# Looking among crystals that contain niobium for a set density

One at a time, 11 crystals that contain niobium are calculated with PBE in Quantum ESPRESSO until one has a density of 8.102 g/cm³, within 0.200 g/cm³.

The candidates, with their known mean atomic mass:

```
candidate  structure  mean atomic mass (u)
NbN         wurtzite                  53.5
HfTa2NbN4       Cmmm                  86.2
Na2NbAuO4      P-6m2                  50.0
NbPb2SbO6       Amm2                  72.5
TaNbWC3          P-6                  82.3
NbWO4        P-42_1m                  56.8
HfNbV4          R-3m                  79.2
TaNbH2O6          R3                  37.2
TaNbV2O8          Pm                  42.0
NbV3N4         Pm-3m                  37.7
TiNbO4        Pca2_1                  34.1
```

In earlier results for crystals that contain niobium, the density was mostly higher where the mean atomic mass was higher. This rule, limited to crystals that contain niobium, informs the selection.

1. First candidate: HfNbV4. It gives 8.337 g/cm³.
2. Since the value is too high, NbWO4 is chosen for its lower mean atomic mass of 56.8 u. Its result is 8.038 g/cm³.

This is the crystal in question, and the search ends.